Screening crystals that contain sulfur for a wanted formation energy

Which of these 11 crystals that contain sulfur reaches a formation energy of -0.57 eV/atom (within 0.03 eV/atom)? We check one candidate after another with PBEsol+D3(BJ) calculations in SIESTA.

Known mean atomic mass of the candidates:

| candidate | mean atomic mass (u) |
|---|---|
| Ga2SeS (Cm) | 62.6 |
| MgZnIn4S8 (F-43m) | 57.5 |
| Zn3Hg3Te5S (P3m1) | 122.3 |
| CsAg3S2 (C2/m) | 86.8 |
| Li2CdSnS4 (I-42m) | 46.7 |
| Zn2HgSeS2 (Cm) | 79.1 |
| Cd3TeS2 (P3m1) | 88.2 |
| Zn3Pb3Te5S (P3m1) | 124.0 |
| Au4SO (P-43m) | 139.3 |
| Bi4Sb4Te10SeS (P1) | 135.5 |
| GaCuS2 (I-42d) | 49.3 |

For crystals that contain sulfur, earlier results suggest that the mean atomic mass and the formation energy tend to rise together: a higher mean atomic mass mostly means a higher formation energy. That guides which candidate to try. We start with Zn3Hg3Te5S, which gives -0.13 eV/atom. Too high, so the next candidate should have a lower mean atomic mass. We take Zn2HgSeS2 (79.1 u) and get -0.63 eV/atom. Drawing a straight line through the last two points, the target should be near a mean atomic mass of 84.3 u. We take CsAg3S2 (86.8 u), the nearest one left, and get -0.55 eV/atom. This is close enough to the target of -0.57 eV/atom, so the search ends with this crystal after three runs.